For 12 crystals of two elements, the question is which one has a mean nearest-neighbour distance of 2.66 Å within 0.04 Å. Runs use r2SCAN with VASP 6.6.1, one crystal at a time. Known values of mean atomic mass for all candidates:

```
candidate   structure  mean atomic mass (u)
Sc2Al        P6_3/mmc                 38.96
CuAg3        P6_3/mmc                 96.79
ScPd3      Cu3Au type                 91.05
MnFe2       CdI2 type                 55.54
BAs          wurtzite                 42.87
MoSi2        fluorite                 50.71
WO2              Pbca                 71.95
Al2O3            R-3c                 20.39
SiSn             C222                 73.40
CoIr3      Cu3Au type                158.90
LaAu2          P6/mmm                177.62
La7Ni3         P6_3mc                114.84
```

In earlier results for crystals of two elements, those whose mean atomic mass is higher mostly have a larger mean nearest-neighbour distance. The selection follows this rule, restricted to crystals of two elements.

The search begins with BAs, whose mean nearest-neighbour distance comes out at 2.07 Å. Below target, so a higher mean atomic mass is needed. La7Ni3, at 114.84 u, gives 2.85 Å. A straight line through the last two results puts the target at a mean atomic mass of about 97.31 u. CuAg3 comes nearest among those left (96.79 u) and gives 2.79 Å. Linear estimate: a mean atomic mass of about 57.68 u. The nearest remaining candidate, MnFe2 (55.54 u), gives 2.42 Å. The last two results, joined by a straight line, point to a mean atomic mass of about 82.30 u. Of the remaining crystals, ScPd3 (91.05 u) is nearest, with 2.81 Å. Drawing a straight line through the last two results gives a mean atomic mass near 77.39 u. SiSn, with 73.40 u, is the closest left and gives 2.68 Å. The value lies within the tolerance, so this crystal is the answer to the search.